Question: at which biaxial strain in the (001) plane does the band gap of GaCl2 (Pnna) reach 4.10 eV, within 0.02 eV? We answer this with r2SCAN calculations in the unnamed plane-wave code. All calculations start from structures relaxed with PBEsol. Only the settings -1.5, 0, +1.5 and +3 % are available for runs.

The search begins at 0 %, with a result of 3.90 eV. This is too low. One run does not show which way to go, so we try -1.5 % next. It gives 3.78 eV.

Drawing a straight line through the last two results gives about +2.5 %. The next run is at +3 %, the nearest option. The result is 4.10 eV. This matches 4.10 eV within the tolerance. No further runs are needed.